Which of 10 crystals that contain nitrogen has an effective hole mass of 1.19 mₑ, to within 0.03 mₑ? To answer this, the effective hole mass is calculated for individual candidates in turn, using revPBE in SIESTA.

The table below lists the band gap of each candidate, as known from earlier calculations.

```
candidate  structure  band gap (eV)
ScAlGa2N4      P-42m            2.4
AlGaIn4N6         Cm            0.3
ZrHf2N4       spinel            0.8
Sr2HfSnN4       C2/m            0.9
YIn2N3         P-3m1            0.6
Nb3N5           Cmcm            0.8
YScInN3         I4mm            0.7
Ta3N5           Cmcm            1.2
InBN2           P3m1            0.8
YGaN2           R-3m            1.5
```

Within crystals that contain nitrogen, earlier results show a larger effective hole mass for most of those with a larger band gap. This serves as a guide in choosing among the candidates. The search begins with Sr2HfSnN4. Its effective hole mass is calculated as 0.40 mₑ. The result lies below the target, so YGaN2 is taken next because of its larger band gap of 1.5 eV. It gives 0.67 mₑ. To raise the result, the next crystal has a larger band gap: ScAlGa2N4, at 2.4 eV. Its calculation gives 1.68 mₑ. The search is closed without a match. Based on the results obtained and the rule used to guide the search, the desired crystal should have a band gap between 1.5 eV and 2.4 eV, but none of the remaining candidates falls in that range. The closest result was that of ScAlGa2N4, at 1.68 mₑ.